Finding the pressure at which InAgO2 (R-3m) reaches a set density

For InAgO2 (R-3m) I look for the pressure that brings the density to 7.994 g/cm³, give or take 0.090 g/cm³, using PET-OMAD-S in UPET 0.3.1. My calculations are restricted to 0, 5, 10 and 20 GPa, so the answer has to come from those runs.

The first setting I try is 20 GPa. Result: 8.216 g/cm³.

Pressure raises the density. With the current value too high, that points me to 5 GPa, and the run there gives 7.497 g/cm³.

The target lies between the results at 5 GPa and 20 GPa, so I run 10 GPa next, between the two. Result: 7.758 g/cm³.

Search finished with no setting inside the tolerance. 10 GPa and 20 GPa sit next to each other and their results enclose 7.994 g/cm³. The better of the two is 20 GPa, giving 8.216 g/cm³. A straight line through both results crosses 7.994 g/cm³ at about 15.2 GPa.